The aim is to identify, among 12 crystals that contain nitrogen, one with a band gap of 1.4 eV within 0.1 eV, and to this end the candidates are calculated one at a time with LDA in GPAW 26.7.0 with local orbitals. The geometries were not relaxed anew here, but taken from an earlier relaxation with rev-vdW-DF2.

Already known for each candidate is the mean atomic mass, which the following table lists.

```
candidate    structure  mean atomic mass (u)
AlB2N3        P6_3/mmc                    15
InB2N3        P6_3/mcm                    30
B2PN             P-6m2                    17
GaN           P6_3/mmc                    42
Al3In3Sb2N4       P3m1                    60
BN            P6_3/mmc                    12
BN               P-6m2                    12
SnPbNF            Pmm2                    90
Ga3B3SbN5         P3m1                    36
AlN           P6_3/mmc                    20
Al3Sb2As3N4       P3m1                    50
B3P2N             Cmcm                    18
```

Earlier results for crystals that contain nitrogen show that those with a higher mean atomic mass mostly have a smaller band gap, and this trend guides the choice of candidates.

1. The search opens with BN (P-6m2), for which the band gap comes to 4.2 eV.
2. The result is too high, so a candidate with a higher mean atomic mass is needed, and Al3In3Sb2N4, at 60 u, gives 0.0 eV.
3. A straight line through the last two results puts the target at a mean atomic mass of about 44 u. Among the remaining candidates, GaN comes nearest, with 42 u, and it gives 1.4 eV.

This crystal is therefore the one that was sought, and the search ends here.